Using MACE-MPA-0 in MACE 0.3.16, the volume per atom was calculated for one candidate at a time, to find which of 13 crystals of space group R3m that contain tellurium reaches 35.45 Å³, within 0.50 Å³.

The table below gives the mean atomic mass of each candidate, which is known beforehand.

\begin{tabular}{lr}
\hline
candidate & mean atomic mass (u) \\
\hline
HgCdTe2 & 142.1 \\
Ag6SbPTe6 & 111.8 \\
CdSnTeSe & 109.4 \\
CdGeTeSe & 97.9 \\
MgZnTe2 & 86.2 \\
MnCrTe2 & 90.5 \\
CdPbTeSe & 131.5 \\
NiCuTeSe & 82.2 \\
Zn5Te2SeS2 & 72.5 \\
HgPbTeS & 141.9 \\
GaAuTeS & 106.6 \\
InAuTe2 & 141.7 \\
ZnCoTe2 & 94.9 \\
\hline
\end{tabular}

Among crystals of space group R3m that contain tellurium, a higher mean atomic mass has mostly gone with a larger volume per atom in earlier results, and the search uses this. A first calculation for Zn5Te2SeS2 yields a volume per atom of 24.71 Å³. The result lies below the target. We therefore moved to a higher mean atomic mass and tried CdPbTeSe (131.5 u), which gives 29.39 Å³. Below the target, so the search turns to a higher mean atomic mass. For HgPbTeS, with a mean atomic mass of 141.9 u, the result is 36.12 Å³. Drawing a straight line through the two most recent results gives a mean atomic mass of roughly 140.9 u. Among those left, InAuTe2 (141.7 u) is nearest, and its result is 35.62 Å³. This crystal meets the target of 35.45 Å³ and is the one we wanted. The search took four runs.